Which pressure gives CuAu (P4/mmm) an elastic constant C44 of 95.07 GPa, within 1.00 GPa? To find out, we calculate the elastic constant C44 with PBEsol in VASP 6.6.1 at several settings. The choice is restricted to 0, 3, 6, 9 and 12 GPa, since these are the only settings at which a run can be made.

The first run, at 0 GPa, gives 74.72 GPa.

Starting at an end of the range gave a value that was too low. That leaves a single direction to search in, and the next choice is 3 GPa. It yields 81.86 GPa.

The last two points, joined by a straight line, reach the target at about 8.6 GPa. At 9 GPa, the nearest setting, the result is 95.43 GPa.

This meets the tolerance, and no further runs are needed.